Searching crystals of four elements for a chosen band gap

This example searches 14 crystals of four elements for a band gap of 2.126 eV, within 0.200 eV. Using VASP 6.6.1 with PBE0, we calculate the candidates one by one. The crystal structures were relaxed beforehand with HSE06, a different method from the one used for these values. The table below gives the known mean atomic mass of each candidate.

\begin{tabular}{lr}
\hline
candidate & mean atomic mass (u) \\
\hline
LaLu3Y2O9 (Cm) & 66 \\
ScInAg2S4 (I-4) & 63 \\
Mg2TiGeO6 (C2/m) & 27 \\
ScInAg2S4 (P222\_1) & 63 \\
TiCu2HgS4 (I-42m) & 63 \\
LiInCd2Se4 (I-42m) & 83 \\
CdGeAsP (Cc) & 73 \\
MgPb2SeS2 (I4/mmm) & 97 \\
In2Cu2TeS3 (C2) & 73 \\
Hf2SiGeO8 (I-4m2) & 49 \\
LaY2Sc3O9 (Cm) & 40 \\
Hf2SiGeO8 (P2/c) & 49 \\
CaMgPb2P4 (I-4) & 75 \\
Ba2TaBiO6 (C2/m) & 76 \\
\hline
\end{tabular}

For crystals of four elements, a higher mean atomic mass has mostly gone together with a smaller band gap in earlier results. We use this to decide which candidate to try.

First we calculate Mg2TiGeO6 and obtain 4.666 eV.

This is above the target. A higher mean atomic mass should help. Hf2SiGeO8 (I-4m2) has a mean atomic mass of 49 u, and its result is 7.702 eV.

Hf2SiGeO8 (I-4m2) does not behave as the rule of thumb predicts, since its result moved away from the target. So other factors besides the mean atomic mass play a part, and the search continues. As the value lies above the target, MgPb2SeS2 is selected, having a higher mean atomic mass of 97 u. It gives 2.240 eV.

Since the result lies within the tolerance of the target, this is the crystal we were searching for.